At which strain along [110] under uniaxial stress does the volume per atom of InAs (zinc blende) reach 28.460 Å³, within 0.020 Å³? We answer this with r2SCAN calculations in VASP 6.6.1. The workflow accepts only -2.25, -1.5, -0.75 and 0 % as settings, so the answer has to come from this list.

Our first run uses 0 % and returns 28.498 Å³. The current value is too high. Physics tells us that stretching a crystal usually gives it more volume. On that basis we pick -0.75 % next and get 28.403 Å³. No setting reaches 28.460 Å³ within the tolerance. The target lies between the results for -0.75 % and 0 %, but neither comes close enough. The closest is 0 %, with 28.498 Å³. A straight line between the two results reaches 28.460 Å³ at about -0.30 %.